Among 14 crystals that contain tellurium, the one with an effective electron mass of 0.223 mₑ, within 0.030 mₑ, is sought. The effective electron mass is calculated for one candidate at a time with r2SCAN+rVV10 in VASP 6.6.1. The structures used here were obtained from a previous relaxation with PBEsol. Earlier calculations provide the minimum direct gap of every candidate, as summarised in the table below.

```
candidate          minimum direct gap (eV)
InTlTe2 (I4/mcm)                      0.77
Cd4TeSeS2 (P3m1)                      0.32
GeTeO4 (Cmmm)                         1.91
Zn2TeSe (P-4m2)                       1.48
RbInTe2 (I4/mcm)                      1.67
LiSbTe2 (P-3m1)                       0.98
TiTeO4 (Cmmm)                         1.05
Cd4HgTe5 (R3m)                        0.64
BiSbTe3 (Pnma)                        0.60
Cd5Te4Se (R3m)                        0.84
Na2TeBr3Cl3 (R3m)                     2.61
KInTe2 (I4/mcm)                       1.51
SiTeO4 (Cmmm)                         0.99
Ge3TeSeS (Cm)                         0.41
```

Earlier results for crystals that contain tellurium show that those with a larger minimum direct gap mostly have a larger effective electron mass. This was used to guide the choice of candidates.

Starting with SiTeO4, a value of 0.948 mₑ is obtained.

As the value exceeds the target, a candidate with a smaller minimum direct gap is chosen, namely Ge3TeSeS (0.41 eV), which yields 0.149 mₑ.

A straight line through the last two results places the target at a minimum direct gap of about 0.46 eV. Of the remaining candidates, BiSbTe3 (0.60 eV) comes closest and gives 0.228 mₑ.

This is within the tolerance of the target, 0.223 mₑ, and this crystal is therefore identified as the one sought. The search ended after three runs.